### Which share of Sb replaced by Bi gives MnCoSb4 (P2/m) the maximum atomic spin moment I want

At which share of Sb replaced by Bi does the maximum atomic spin moment of MnCoSb4 (P2/m) reach 2.96 μB, within 0.03 μB? I answered this with PBEsol calculations in CP2K 2026.2. All structures come from an earlier relaxation with PBE. Runs are possible at 0, 25, 50, 75 and 100 % and at no other settings.

First run: 50 %, result 3.27 μB. The value is above the target. To see which direction lowers it, I ran 25 % next and got 3.02 μB. That step went the right way but not far enough, so I went further, to 0 %. It gives 2.85 μB. No available setting hits the target. The results for 0 % and 25 % bracket 2.96 μB, yet both miss the tolerance. I note 25 % as the closest, at 3.02 μB, and a linear interpolation puts the target at roughly 16 %.